The goal is a minimum direct gap of 2.5 eV for Se2C (Pa-3), within 0.1 eV. We look for the pressure that gives it. The runs use HSE06 in VASP 6.6.1. All structures had already been relaxed with r2SCAN+rVV10. The values here were calculated on those structures. There are runs at 0, 1.5, 3 and 6 GPa. Those are the only settings we can use.

At 0 GPa, the first run gives 3.3 eV. With the extreme setting yielding an excessive value in the first run, the remaining candidates all lie on a single side. The subsequent calculation at 1.5 GPa returns 3.0 eV. Draw a straight line through the last two runs. It hits the target at about 4.0 GPa. The nearest setting we can use is 3 GPa, and it gives 2.8 eV. From a straight line through the last two runs, the target sits at roughly 5.2 GPa. Running at 6 GPa, the closest option, gives 2.5 eV. That is close enough to the target. The search took four runs.

Here are all the runs from above, in the order they were made.

| pressure (GPa) | minimum direct gap (eV) |
|---|---|
| 0 | 3.3 |
| 1.5 | 3.0 |
| 3 | 2.8 |
| 6 | 2.5 |